Among 9 crystals of space group P-4m2, the aim is a volume per atom of 27.75 Å³ (tolerance 0.70 Å³). Candidates are calculated one by one using PBEsol in Quantum ESPRESSO 7.5. Known values of mean atomic mass for the candidates are as follows.

```
candidate   mean atomic mass (u)
Co3Ni3Cu2                  60.00
In2PN                      68.66
Zr2CuSb3                  101.88
Cd4TeSeS2                  90.04
MgHgSe2                    95.71
Si3Sn                      50.74
ScTaO4                     48.32
Ga2SbN                     68.80
Li2MgZnAs2                 42.23
```

For crystals of space group P-4m2, a larger volume per atom has mostly been found together with a higher mean atomic mass, and the selection relies on this. The first candidate is Si3Sn, with a volume per atom of 23.20 Å³. The result falls short of the target. We turn to In2PN, whose mean atomic mass is higher at 68.66 u, and obtain 19.94 Å³. The result for In2PN moved away from the target, against the rule of thumb, so mean atomic mass does not account for everything. Since the value lies below the target, we choose MgHgSe2, a crystal with a higher mean atomic mass (95.71 u). It returns 27.44 Å³. With the target of 27.75 Å³ met, this crystal is the one sought, found after three runs.